We searched for the share of O replaced by S that brought the lattice parameter a of Na2O (antifluorite) to 5.81 Å, within 0.05 Å, using PET-OMAD-S calculations performed with UPET. The grid of settings comprised 0, 25, 75 and 100 % only.

The search began at 0 %, where the value was 5.54 Å. A value that was too low came from the first run, which used an extreme setting. The remaining settings all lay on one side, so 75 % was taken next, with a result of 6.28 Å. From the last two points, a linear estimate put the target at roughly 27 %. The closest setting, 25 %, was used next and gave 5.81 Å. The value was within the tolerance, and the search was complete after three runs.